# Picking from crystals of space group P2_1 a crystal with the right formation energy

To find a crystal with a formation energy of -0.67 eV/atom (within 0.10 eV/atom) among 13 crystals of space group P2_1, I ran PBEsol calculations in Quantum ESPRESSO, one candidate after another.

Here are the candidates with their mean atomic mass, which we already know:

| candidate | mean atomic mass (u) |
|---|---|
| MnAlFeAs | 53.17 |
| FeMoSi2 | 51.99 |
| SiGeAs2O | 53.31 |
| Ba2SiGeO6 | 47.14 |
| CrMoSi2 | 51.03 |
| GaRu2Bi | 120.21 |
| CoNiSi2 | 43.45 |
| ZrSiO4 | 30.55 |
| Pt2BiP3 | 115.34 |
| Pd2SiGe | 78.39 |
| GaFe2N | 48.85 |
| Pt2Bi3P | 174.68 |
| YAlInN3 | 45.45 |

I chose candidates with one trend in mind: in earlier results for crystals of space group P2_1, those with a higher mean atomic mass tend to have a higher formation energy.

First up was FeMoSi2, at -0.42 eV/atom.

Too high, so I moved to a crystal with a lower mean atomic mass, namely CoNiSi2 (43.45 u), which gave -0.61 eV/atom.

So this is the crystal in question, and the search ended after two runs.